Calculations with GFN1-xTB in tblite 0.8.0 are used to search 14 crystals that contain silver for one with a band gap of 1.69 eV, within 0.05 eV. Only one candidate is calculated at a time. For each candidate, the volume per atom has been calculated previously. These values are collected in the table.

\begin{tabular}{lrr}
\hline
candidate & structure & volume per atom (Å³) \\
\hline
Ag2BrCl & P4/nmm & 23.5 \\
Ag2IBr & C2/m & 27.1 \\
Ag5Cl4F & I4/mmm & 21.9 \\
CuAgBr2 & R3m & 27.7 \\
CuAg3I4 & R-3m & 27.7 \\
Ag2ICl & R-3m & 25.2 \\
AgBr & zinc blende & 31.6 \\
NaLiAg6I8 & F-43m & 35.7 \\
CuAg3I4 & P-43m & 34.3 \\
NaAg4I5 & C2/m & 29.2 \\
Ag3Br2Cl & P-3m1 & 24.0 \\
MgAg6Cl8 & Fm-3m & 22.2 \\
LiAg3Br4 & C2/m & 23.5 \\
AgCl & rock salt & 21.7 \\
\hline
\end{tabular}

Among crystals that contain silver, a larger volume per atom has mostly been found to go with a larger band gap. The choice of candidates is guided accordingly. CuAg3I4 (P-43m) is calculated first. The result is 2.65 eV. This is too high, so a crystal with a smaller volume per atom is taken next: Ag2ICl, whose volume per atom is 25.2 Å³. It gives 1.50 eV. A straight line through the last two results puts the target at a volume per atom of about 26.7 Å³. Of the remaining candidates, Ag2IBr comes nearest (27.1 Å³), and it gives 1.66 eV. The crystal sought has thus been found, after three runs.